## Screening crystals of space group P-3m1 that contain tellurium for a wanted maximum zone-centre phonon frequency without LO shift

Which of 11 crystals of space group P-3m1 that contain tellurium has a maximum zone-centre phonon frequency without LO shift of 204.8 cm⁻¹, within 3.0 cm⁻¹? The maximum zone-centre phonon frequency without LO shift is calculated with MACE-MPA-0 in MACE, one candidate at a time.

From earlier calculations, the candidates have the following volumes per atom.

| candidate | volume per atom (Å³) |
|---|---|
| HgSnPb4Te6 | 33.9 |
| Y2PTe2Se | 25.8 |
| Mn3CdTe4 | 25.8 |
| W2TeO9 | 14.2 |
| AlAuTe2 | 25.3 |
| In3Te2S | 28.3 |
| Zn3Te2Se | 22.3 |
| Fe5CoTe6 | 18.3 |
| CrAuTe2 | 24.0 |
| CdSnPb4Te6 | 33.8 |
| PdPtTe2 | 22.5 |

Earlier results for crystals of space group P-3m1 that contain tellurium show that those with a larger volume per atom mostly have a lower maximum zone-centre phonon frequency without LO shift. This guides the choice.

Start with Mn3CdTe4: 153.2 cm⁻¹. Below the target, so a smaller volume per atom is needed: CrAuTe2, at 24.0 Å³, gives 165.0 cm⁻¹. Linear estimate from the last two results: volume per atom about 17.9 Å³. Closest remaining: Fe5CoTe6 at 18.3 Å³, result 204.8 cm⁻¹. So this crystal is the one sought.